A crystal with a wanted Young's modulus among crystals that contain silicon

Among 11 crystals that contain silicon, we search for one with a Young's modulus of 44.8 GPa within 9.0 GPa, calculating each candidate separately with SevenNet-l3i5 in SevenNet 0.13.0.

Earlier calculations give the following values of volume per atom for the candidates.

| candidate | structure | volume per atom (Å³) |
|---|---|---|
| Mo3Si | Pm-3n | 14.89 |
| SiC | wurtzite | 10.50 |
| Ti2VWSi4 | Pmm2 | 14.56 |
| Si4PbC5 | I-4 | 11.70 |
| CrFeCo6Si8 | R3 | 11.07 |
| PdRuSi2 | P2_1 | 13.55 |
| LiAlSi | P4/nmm | 17.97 |
| PdPtIr2Si4 | Pm | 14.96 |
| NiPd3Si8 | Cmmm | 15.52 |
| GdPdRuSi2 | I-4m2 | 17.06 |
| RuWSi3Ge | P4mm | 13.88 |

Among crystals that contain silicon, earlier results show that the Young's modulus is mostly lower where the volume per atom is larger. This rule guides the search.

The first candidate is CrFeCo6Si8, whose Young's modulus comes out as 199.2 GPa.

To bring the result down, the search picks a crystal with a larger volume per atom: PdPtIr2Si4 (14.96 Å³). It gives 97.8 GPa.

From a linear estimate, the target corresponds to a volume per atom near 16.99 Å³. The closest remaining crystal is GdPdRuSi2, at 17.06 Å³, and its result is 121.0 GPa.

Contrary to expectation, GdPdRuSi2 takes us further from the target, a sign that volume per atom is not all that counts. We continue searching. To bring the value down, LiAlSi is calculated (volume per atom 17.97 Å³, larger): 41.3 GPa.

Since this crystal meets the target, the search is complete after four runs.